Here 11 point defects in crystals that contain lutetium are screened for a maximum gap near the Fermi level of 3.663 eV, within 0.100 eV. The maximum gap near the Fermi level of each candidate is computed separately with r2SCAN in the unnamed plane-wave code. The table below lists the distance to the site's neighbours for each candidate. The values come from earlier calculations.

| candidate | crystal structure | defect | mean distance to neighbours (Å) |
|---|---|---|---|
| NaLuS2 | R-3m | Cd-doped, cell of 28 atoms | 2.8479 |
| LuGaO3 | P6_3cm | Ti-doped, cell of 30 atoms | 2.1688 |
| LuVO4 | I4_1/a | 6.25% Se | 2.2470 |
| SrLu2O4 | Cmcm | In-doped, cell of 28 atoms | 2.6120 |
| LuTlSe2 | R-3m | 25% P | 2.7879 |
| La2Lu2Y2O9 | P3m1 | N-doped, cell of 45 atoms | 2.2936 |
| LuScAl2O6 | P-3m1 | F-doped, cell of 30 atoms | 1.8853 |
| Lu3GaO6 | R-3 | Cd-doped, cell of 40 atoms | 2.1976 |
| Lu4S5O | C2 | 5% As | 2.8246 |
| LuAlGa2O6 | R3 | Zn-doped, cell of 40 atoms | 2.0540 |
| RbLuSO | R3m | I-doped, cell of 28 atoms | 3.0078 |

For point defects in crystals that contain lutetium, earlier results link distance to the site's neighbours and maximum gap near the Fermi level. Those with a larger distance to the site's neighbours mostly have a smaller maximum gap near the Fermi level. This relation guides the choice.

Beginning with LuTlSe2 with 25% P, the calculated maximum gap near the Fermi level is 0.484 eV. A result that is too low calls for a smaller distance to the site's neighbours. The candidate Zn-doped LuAlGa2O6 has 2.0540 Å. It yields 3.733 eV. The target was 3.663 eV, and this result lies within the tolerance. This crystal is therefore the one that was sought.